## Finding the biaxial strain in the (010) plane that gives PdPt3Si3Ge (Pm) the wanted volume per atom

The aim was to find the biaxial strain in the (010) plane at which PdPt3Si3Ge (Pm) has a volume per atom of 14.95 Å³, to within 0.03 Å³, using PET-OMAD-S calculations in UPET. The available runs are restricted to -3, -1.5, 0, +1.5 and +3 %, and intermediate settings were not computed.

The first run, at 0 %, gives 15.11 Å³. It is known that stretching a crystal usually gives it more volume. As the value so far is too high, the search turned to -3 %, where the result was 14.79 Å³.

By a linear estimate from the last two results the target lies near -1.5 %, so the next run was at -1.5 %, the closest available, giving 14.95 Å³. This is within the tolerance, which ends the search after three runs.